We sought, among 16 films with (100) faces, a crystal with a minimum direct gap of 4.5 eV to within 0.1 eV. Candidates were calculated one after another with r2SCAN using the unnamed plane-wave code. The mean nearest-neighbour distance of each candidate, known from earlier calculations, is listed in the following table.

```
candidate         crystal structure    film  mean nearest-neighbour distance (Å)
Sc2GaN3(100)                 Cmc2_1   5.4 Å                                 2.00
AgSbS(100)                     Pnma  18.5 Å                                 2.46
Mg2SnO4(100)                   Pbam   7.8 Å                                 1.98
Ta2O5(100)                     Cmmm   3.9 Å                                 1.88
CaZnBiF(100)                 P4/nmm   4.2 Å                                 2.42
BaSrCa2Sb2O(100)               I4mm   4.8 Å                                 2.71
SrCaSb(100)                  I4/mmm   9.7 Å                                 3.24
BeCdSn2P4(100)                  I-4  11.3 Å                                 2.32
Sr2HfSnO6(100)                 I4/m   8.7 Å                                 2.11
GaIn4Bi3As2(100)              I-4m2   9.2 Å                                 2.73
CdAg2SiS4(100)                I-42m   5.5 Å                                 2.24
Zn4BeTe2Se3(100)               Imm2   4.0 Å                                 2.37
Li2GeO3(100)                 Cmc2_1   9.7 Å                                 1.79
GeO2(100)                    rutile  17.7 Å                                 1.86
SrAlGaSe4(100)               P4/nbm   3.8 Å                                 2.52
Cd5Se4S(100)                   Imm2   4.3 Å                                 2.53
```

For films with (100) faces, earlier results indicate that the minimum direct gap is mostly smaller where the mean nearest-neighbour distance is larger. The search made use of this relation.

For Zn4BeTe2Se3(100), the first candidate, the calculation yields 2.5 eV. As the result falls short of the target, we turned to a crystal with a smaller mean nearest-neighbour distance, namely Li2GeO3(100) (1.79 Å), which yields 4.5 eV. This crystal thus satisfies the target of 4.5 eV within the tolerance and is the one sought.